# Worked exercise: screening crystals of space group P2_1/c for a given maximum zone-centre phonon frequency without LO shift

The exercise asked which of 10 crystals of space group P2_1/c had a maximum zone-centre phonon frequency without LO shift of 284.37 cm⁻¹, within 8.00 cm⁻¹. The maximum zone-centre phonon frequency without LO shift was calculated with PET-OMAD-S in UPET, one candidate at a time.

Earlier calculations had given the volume per atom for every candidate. These values are collected in the following table.

```json
[
  {"candidate": "Pt5Te4", "volume per atom (Å³)": 21.5},
  {"candidate": "OsAsS", "volume per atom (Å³)": 16.2},
  {"candidate": "MgBeS4", "volume per atom (Å³)": 16.0},
  {"candidate": "Pt5S4", "volume per atom (Å³)": 16.4},
  {"candidate": "CdP4", "volume per atom (Å³)": 20.1},
  {"candidate": "ZrO2", "volume per atom (Å³)": 11.6},
  {"candidate": "LiScTe4", "volume per atom (Å³)": 27.9},
  {"candidate": "FeAsS", "volume per atom (Å³)": 13.9},
  {"candidate": "MgBeSe4", "volume per atom (Å³)": 19.2},
  {"candidate": "HfS2", "volume per atom (Å³)": 19.4}
]
```

For crystals of space group P2_1/c, earlier results indicated that a larger volume per atom mostly went with a lower maximum zone-centre phonon frequency without LO shift. We used this to choose among the candidates. Starting with HfS2, we found a maximum zone-centre phonon frequency without LO shift of 390.81 cm⁻¹. Since the last result was too high, a candidate with a larger volume per atom was taken. For CdP4 (20.1 Å³), 459.58 cm⁻¹ was obtained. The rule of thumb failed for CdP4, whose result moved away from the target. Since volume per atom evidently did not settle the matter alone, we carried on. Being too high, the result led to the choice of LiScTe4, a crystal with a larger volume per atom of 27.9 Å³, which yielded 286.52 cm⁻¹. The result was within the tolerance of the target, which identified this crystal as the one sought.